We want to find, among 12 crystals that contain bismuth, one whose band gap is 1.76 eV to within 0.10 eV. Each candidate is calculated in turn with HSE06@PBE in GPAW 26.7.0. The crystal structures used here had been relaxed beforehand with PBE.

The mean atomic mass is already known for every candidate and is listed below.

```
candidate           mean atomic mass (u)
KSn2BiO6 (Amm2)                       58
Bi2Sb2Te3Se3 (Cm)                    128
RbZr2BiO6 (P4/mmm)                    57
Bi2SiO5 (Cmc2_1)                      66
LiZrHfBiO6 (I-4)                      58
NaGe2BiP4 (I-4)                       63
TaSn2BiO6 (Fm-3m)                     72
K2NbBiO6 (Fm-3m)                      48
Ba2ZnBi2 (Ibam)                      152
Cs2LiBi (Cmcm)                       120
K3BiSbCl9 (P3m1)                      55
LiBiTe2 (R3m)                        118
```

For crystals that contain bismuth, earlier results suggest that the mean atomic mass and the band gap mostly move in opposite directions, so those with a higher mean atomic mass tend to have a smaller band gap. This guides the choice.

Starting with NaGe2BiP4, the band gap is 0.44 eV. Below target. A candidate with a lower mean atomic mass is taken: K2NbBiO6, mean atomic mass = 48 u, giving 1.81 eV. This crystal meets the tolerance, and the search closes after two runs.